Setting the net spin moment per atom of CaZrMn2Co2 (Imm2) by variation of biaxial strain in the (001) plane

This entry records a search for the biaxial strain in the (001) plane at which CaZrMn2Co2 (Imm2) has a net spin moment per atom of 0.739 μB, to within 0.006 μB. All runs use LDA in SIESTA. The structures used here are those obtained from a relaxation with PBEsol. The accessible settings are limited to -1, 0, +1 and +2 %, and the answer is therefore confined to these values.

Starting at 0 %, the calculation yielded 0.695 μB.

As the value is too low and the direction is not yet known, a second point was calculated at -1 %. The result was 0.634 μB.

According to a linear estimate based on the last two runs, the target lies at about +0.7 %. The nearest possible setting is +1 %, and it gave 0.735 μB.

The target is thus met within the tolerance, and the search concludes.